This search concerns Ni3Sn4 (C2/m): which pressure gives a mean nearest-neighbour distance of 2.4924 Å, within 0.0060 Å? Each run is a PET-OMat-S calculation in UPET 0.3.1. Only the settings 0, 5, 10, 15 and 20 GPa are available, so the search is limited to these values.

The first run, at 0 GPa, gives 2.6030 Å. The current value is too high. From physics, pressure usually brings the atoms closer together. That points us to 5 GPa, and the run gives 2.5671 Å. A straight line through the last two runs reaches the target at about 15.4 GPa. The nearest available setting is 15 GPa, which gives 2.5126 Å. From the last two runs, a linear estimate points to 18.7 GPa. Rounding to the nearest available setting, we run at 20 GPa and obtain 2.4914 Å. That is within the tolerance, and the search ends after four runs.